**How biaxial strain in the (11-20) plane controls the volume per atom of CrFeO3 (R32)**

For CrFeO3 (R32), the volume per atom depends on biaxial strain in the (11-20) plane. Which value gives 10.660 Å³, within 0.020 Å³? PET-OMat-S calculations in UPET 0.3.1 decide. For this search, the available settings are 0, +0.75, +1.5 and +2.25 %. Values in between cannot be calculated.

Run one is at 0 %. It yields 10.444 Å³. Here the result is too low. It is known that stretching a crystal usually gives it more volume. Following this, we try +0.75 %. It yields 10.534 Å³. By a straight line through the last two points, the target lies at about +1.80 %. The run at +1.5 %, the nearest setting, gives 10.623 Å³. Still short of the target. Going further, to +2.25 %, gives 10.714 Å³. At this point the search stops. Neither +1.5 % nor +2.25 % is within the tolerance, although 10.660 Å³ lies between their results. The two are neighbours. Closest is +1.5 %, with 10.623 Å³. Interpolating linearly gives about +1.80 % for the target.